Which of 14 films that contain nitrogen reaches an electron affinity of 3.204 eV, within 0.100 eV? To answer this, I computed the electron affinity of one candidate at a time with PBE0@PBE in GPAW. For the geometries, I used structures relaxed beforehand with a different method, r2SCAN. From earlier calculations, I compiled the band gap of all candidates, as listed below.

| candidate | crystal structure | film | band gap (eV) |
|---|---|---|---|
| CaCd2C3N6(010) | C2/m | 16.0 Å | 4.42 |
| AlGa4InN6(010) | Cm | 4.9 Å | 3.13 |
| KNO3(11-20) | R3m | 8.3 Å | 6.07 |
| CsCSN(100) | Pnma | 11.9 Å | 5.87 |
| Li2CN2(100) | I4/mmm | 7.3 Å | 5.23 |
| P3N5(100) | Imm2 | 5.2 Å | 3.87 |
| CaCN2(11-20) | R-3m | 3.7 Å | 5.30 |
| TaNO(001) | C2/m | 6.4 Å | 3.99 |
| Ge3N4(0001) | P6_3/m | 4.6 Å | 2.27 |
| AlGaInN3(100) | P2_1 | 9.8 Å | 3.18 |
| NaNO2(010) | Imm2 | 10.8 Å | 4.72 |
| GaN(110) | zinc blende | 8.0 Å | 3.43 |
| Hf2N2O(001) | C2/c | 9.6 Å | 2.41 |
| AlN(110) | zinc blende | 9.3 Å | 4.65 |

Within films that contain nitrogen, earlier calculations show that the electron affinity mostly moves against the band gap, such that a larger band gap means a smaller electron affinity. The search followed this trend.

I began with AlGa4InN6(010) and found an electron affinity of 3.779 eV. The value exceeds the target. I therefore chose a candidate with a larger band gap, namely P3N5(100) (3.87 eV), and obtained 4.105 eV. The result for P3N5(100) moved away from the target, contrary to the rule of thumb, so the band gap is evidently not all that matters. I continued the search nonetheless. With the result too high, I selected NaNO2(010), which has a larger band gap of 4.72 eV. It yielded 3.239 eV. This crystal is therefore the one I was looking for.